At which biaxial strain in the (0001) plane does the minimum direct gap of Sc2AlInN4 (R-3m) come to 2.18 eV, within 0.02 eV? We answered this with PBE calculations in SIESTA 5.4.2. Before these calculations, the structures were relaxed with PBEsol. Only -1.2, 0, +1.2 and +2.4 % are available as settings for the runs.

At +1.2 %, the result is 2.21 eV. The value exceeds the target. A second run at 0 % gives 2.12 eV. Neither 0 % nor +1.2 % gives a result within the tolerance, although the two settings are neighbours and the target of 2.18 eV lies between their results. The best result is 2.21 eV, for +1.2 %. A straight line through both results reaches the target at roughly +0.8 %.